At what biaxial strain in the (0001) plane does Zn3Cd2Se2S3 (R3m) reach a band gap of 1.066 eV, to within 0.003 eV? To find out, we run LDA calculations in VASP 6.6.1 at several settings. Calculations are possible at -1.6, -0.8, 0, +0.8 and +1.6 %, and at no other settings.

Our first setting is +0.8 %, which gives 1.057 eV. That is too low, and one run does not tell us which way to go, so we try -0.8 % next. It gives 1.015 eV. That moved away from the target. We go the other way, to +1.6 %, and get 1.065 eV. That is close enough to 1.066 eV, and the search ends after three runs.